For TaAgO3 (cubic perovskite), the biaxial strain in the (001) plane is to be found at which the minimum direct gap equals 2.011 eV to within 0.010 eV. The question is answered by calculations with PBEsol, using VASP. No settings other than -3, -2, -1 and 0 % were considered in the calculations.

The value obtained in the first run, at 0 %, is 2.147 eV. The extreme setting used first gave too high a value. Consequently, only the settings on one side were left to be tried, and the run with -1 % followed, yielding 2.081 eV. The last two runs, joined by a straight line, place the target at about -2.1 %. At -2 %, the nearest setting available, 2.010 eV is obtained. The deviation from the target is within the tolerance. The search was therefore closed.